## Target strain normal to the plane for Hf4ZnSn (C2/m): search over biaxial strain in the (001) plane

At which biaxial strain in the (001) plane does the strain normal to the plane of Hf4ZnSn (C2/m) come to −1.356 %, within 0.300 %? Calculations with PBEsol in GPAW 26.7.0 are used to answer this. Runs can be performed at -3, -1.5, +1.5 and +3 %, and at no other setting.

The search starts at −1.5 %, with a result of 1.787 %.

It is known that a crystal that is stretched in a plane usually gets thinner across it. As the value was too high, the search moved to +3 %, and the result was −2.569 %.

The linear estimate from the last two runs is about +1.7 %. The run is made at +1.5 %, the nearest available setting, and gives −1.405 %.

This lies within the tolerance of the target value, and the search ends here.